Which of 11 crystals of space group Im-3m has a volume per atom of 13.110 Å³, within 1.000 Å³? To answer this, the volume per atom of one candidate after another is calculated with r2SCAN in VASP. The table below gives the known mean atomic mass of every candidate.

| candidate | mean atomic mass (u) |
|---|---|
| TiNb3Al12 | 41 |
| Ta3NbRh12 | 117 |
| Sc4CuAu3 | 104 |
| K4Mg3NiF12 | 26 |
| Hf4Ni7Ge6 | 92 |
| Pt3Sn7 | 142 |
| Al4RhIr3 | 98 |
| Cs3KAu4 | 153 |
| InPd12Pb3 | 126 |
| Cs3RbAu4 | 159 |
| Li3ZnAg4 | 65 |

Earlier results for crystals of space group Im-3m show that those with a higher mean atomic mass mostly have a larger volume per atom. This trend guides the choice of the next candidate.

Starting with Hf4Ni7Ge6, we obtain 14.169 Å³. To bring the value down toward the target, we move to a lower mean atomic mass with Li3ZnAg4, whose mean atomic mass is 65 u. Its result is 15.180 Å³. Against the rule of thumb, Li3ZnAg4 gave a value further from the target. The mean atomic mass alone does not decide the outcome, and the search goes on. Since the last result is too high, TiNb3Al12 is chosen next for its lower mean atomic mass of 41 u. The calculation gives 15.602 Å³. The result for TiNb3Al12 went in the opposite direction to what the rule of thumb suggests, so the mean atomic mass is not the whole story. We go on with the search. Since the last result is too high, K4Mg3NiF12 is chosen next for its lower mean atomic mass of 26 u. The calculation gives 12.589 Å³. This crystal is therefore the one that was looked for, and the search ends here.